Task: set the strain along [100] under uniaxial stress so that the uniaxial stress of In2AsP (Cm) is -0.580 GPa, within 0.100 GPa. Method: GFN1-xTB. Program: tblite 0.8.0. Only the settings -2, -1, +1 and +2 % can be computed.

The first run, at -2 %, gives -1.067 GPa.

The value is too low. We know that more stretching needs more tensile stress. So we move to +1 %. The result is 0.575 GPa.

Drawing a straight line through the last two results points to about -1.1 %. The next run is at -1 %, the nearest possible. It gives -0.540 GPa.

The result is close enough to the target. No further run is needed.